# Finding a crystal with a set band gap among crystals that contain oxygen

Out of 10 crystals that contain oxygen, we want the one with a band gap of 2.32 eV within 0.09 eV. The band gap comes from MS2 calculations in GPAW 26.7.0, done candidate by candidate. Keep in mind that the geometries were taken from a PBEsol relaxation done beforehand. The table below lists the mean atomic mass of each candidate, which is already known.

| candidate | mean atomic mass (u) |
|---|---|
| In2PbO4 (Ama2) | 71.5 |
| SiGeO4 (I4_1md) | 27.5 |
| TiO2 (P3_221) | 26.6 |
| TiPbSO2 (P4mm) | 63.8 |
| TiGe2SnO6 (P4/mmm) | 40.8 |
| TaNbO5 (Pmm2) | 50.6 |
| ZnTeO4 (F-43m) | 42.8 |
| SrBi2O6 (P-31m) | 66.8 |
| ScInCu2O4 (C2/m) | 43.9 |
| Ga2SiGeO7 (Cm) | 32.0 |

For crystals that contain oxygen, earlier results show a band gap that is mostly smaller where the mean atomic mass is higher. We let this guide which candidate to try.

We start with SrBi2O6, which gives 1.69 eV. That is too low, so next we take a crystal with a lower mean atomic mass: TaNbO5, whose mean atomic mass is 50.6 u. It gives 2.26 eV. That is within the tolerance, so this is the crystal we were looking for.